**Searching crystals of three elements for a target density**

Which of 14 crystals of three elements has a density of 3.35 g/cm³, within 0.30 g/cm³? We calculated the density for one candidate at a time with PBE in VASP. Each candidate's mean atomic mass, already known, is given below.

| candidate | structure | mean atomic mass (u) |
|---|---|---|
| MnFe2N2 | P-3m1 | 39 |
| CePt3B | P4mm | 147 |
| LiSiC | Cmcm | 16 |
| Be2SeO2 | P3m1 | 26 |
| LiBH3 | Pm | 4 |
| Mo2Se2S | P-6m2 | 76 |
| NiH2Cl | Amm2 | 24 |
| Be2H3Br | P-4m2 | 17 |
| La2Hf2O | P-3m1 | 130 |
| VBiSe3 | P6_3/mmc | 99 |
| Ga4SbAs3 | P-4m2 | 78 |
| TiSb2N3 | R-3m | 56 |
| GdIrF | P4/mmm | 123 |
| CrIn2N2 | Pmm2 | 62 |

Among earlier results for crystals of three elements, those with a higher mean atomic mass mostly have a higher density, which guides the choice here.

Starting with CePt3B, we obtain 14.84 g/cm³. The value is too high, so the next candidate, LiBH3, has a lower mean atomic mass (4 u). It yields 0.92 g/cm³. From the last two runs, a linear estimate points to a mean atomic mass of about 29 u. Be2SeO2, with 26 u, is closest among the rest and yields 3.90 g/cm³. A straight line through the last two results puts the target at a mean atomic mass of about 22 u. Of those left, NiH2Cl comes nearest (24 u), and it gives 2.53 g/cm³. The search ends without a match. Judging by the results so far and the rule that guided the search, the crystal sought should have a mean atomic mass between 24 u and 26 u, but none of the untried candidates falls within that range. The closest result was that of Be2SeO2, at 3.90 g/cm³.